**Finding the pressure at which Na4IrO4 (I4/m) reaches a target volume per atom**

At which pressure does the volume per atom of Na4IrO4 (I4/m) reach 12.5 Å³, within 0.1 Å³? We answer this with PBE calculations in CP2K. The settings you can choose from are 0, 5, 10 and 15 GPa, and nothing in between can be run.

Starting at 0 GPa, we obtain 13.6 Å³.

So far the value is too high. Since pressure lowers the volume per atom, the next run uses 5 GPa, which gives 12.5 Å³. This is within the tolerance, so the search ends here.